Which pressure brings the band gap of SrSe (rock salt) to 3.836 eV, within 0.020 eV? Calculations with PBEsol0, carried out in PySCF 2.15.1, settle this. The crystal structures had been relaxed beforehand with a different method, PBEsol. The available runs are limited to 0, 2, 4 and 8 GPa.

We begin at 4 GPa. The result is 3.781 eV. The value falls short of the target. To learn the direction, we try 8 GPa, which gives 3.556 eV.

The value moved away from the target. We therefore turn to 2 GPa, on the other side, which yields 3.901 eV. The search therefore finds no suitable setting. The target of 3.836 eV lies between the results of the adjacent settings 2 GPa and 4 GPa. Both lie outside the tolerance. The closer one is 4 GPa, which yields 3.781 eV. Interpolating linearly between the two gives about 3.1 GPa.